The ionisation energy of films with (11-20) faces compared with a target value

Which of 12 films with (11-20) faces has an ionisation energy of 5.51 eV, within 0.06 eV? The ionisation energy is calculated for one candidate at a time, with PBE+D3(BJ) in Quantum ESPRESSO 7.5. The structures used here were obtained beforehand by relaxation with PBEsol. The band gap of each candidate, known from earlier calculations, is listed in the following table.

```
candidate          crystal structure                    film  band gap (eV)
AgBiS2(11-20)                   R-3m                   8.0 Å            0.8
LiGaS2(11-20)                      –   8 Å, S at the surface            2.2
LaH2F(11-20)                  P6/mmm                   4.1 Å            3.2
LaAlO3(11-20)                   R-3c                  10.7 Å            3.8
Li2Ga2TeS3(11-20)                  –  8 Å, Te at the surface            1.7
InAlN2(11-20)                   P3m1                   9.9 Å            1.0
Al4C3(11-20)                    R-3m                   8.3 Å            1.0
BaSrZnAs2(11-20)                P3m1                   8.7 Å            0.9
Al2AsP(11-20)                    R3m                   5.9 Å            0.3
NaBiSeS(11-20)                   R3m                   8.2 Å            1.7
AlInP2(11-20)                    R3m                   8.0 Å            1.5
AlIn2Sb2As(11-20)               P3m1                  11.1 Å            0.7
```

A trend known from earlier results for films with (11-20) faces was used: a larger band gap mostly goes with a higher ionisation energy.

The first candidate is InAlN2(11-20), and its ionisation energy comes out as 5.28 eV. Since the value is too low, a candidate with a larger band gap is chosen. AlInP2(11-20) (1.5 eV) gives 5.54 eV. The target 5.51 eV is thereby met, so this crystal was taken as the one looked for.